**How to screen crystals of space group P3m1 for a target minimum direct gap**

Using HSE06 in VASP 6.6.1, we will calculate the minimum direct gap of 14 crystals of space group P3m1 one by one until we find one at 2.22 eV, allowing a deviation of 0.10 eV. One detail to keep in mind is that the crystal structures were relaxed with PBEsol before these calculations were made.

The following table shows the mean atomic mass of each candidate, known in advance.

<table>
<tr><th>candidate</th><th>mean atomic mass (u)</th></tr>
<tr><td>Mg6TeSe4S</td><td>51.78</td></tr>
<tr><td>YAl4BN6</td><td>24.31</td></tr>
<tr><td>GaInP2</td><td>61.62</td></tr>
<tr><td>Mg4SiGeO8</td><td>23.28</td></tr>
<tr><td>Mg4TeS3</td><td>40.12</td></tr>
<tr><td>Zn2HgTeS2</td><td>87.18</td></tr>
<tr><td>Ga2InP3</td><td>57.86</td></tr>
<tr><td>NaLi5P2</td><td>14.95</td></tr>
<tr><td>Al3InN4</td><td>31.47</td></tr>
<tr><td>ZnSiN2</td><td>30.37</td></tr>
<tr><td>LiCuBrCl</td><td>46.46</td></tr>
<tr><td>GaBN2</td><td>27.14</td></tr>
<tr><td>AlBP2</td><td>24.93</td></tr>
<tr><td>BePb2SeS2</td><td>94.42</td></tr>
</table>

Among crystals of space group P3m1, those with a higher mean atomic mass have mostly shown a smaller minimum direct gap in earlier results. That rule guides the choice here.

1. As a first try, Mg4SiGeO8 gives 5.82 eV.
2. The value lies above the target. A crystal with a higher mean atomic mass is therefore next: Zn2HgTeS2, whose mean atomic mass is 87.18 u. It gives 0.79 eV.
3. A straight line through the last two results puts the target at a mean atomic mass of about 69.01 u. Among the crystals left, GaInP2 comes nearest (61.62 u), and it gives 1.53 eV.
4. Using a straight line through the two latest results, the estimate is a mean atomic mass of about 37.79 u. Of the candidates left, Mg4TeS3 (40.12 u) is closest, and its result is 2.27 eV.

This is the crystal we were looking for, so the search is finished.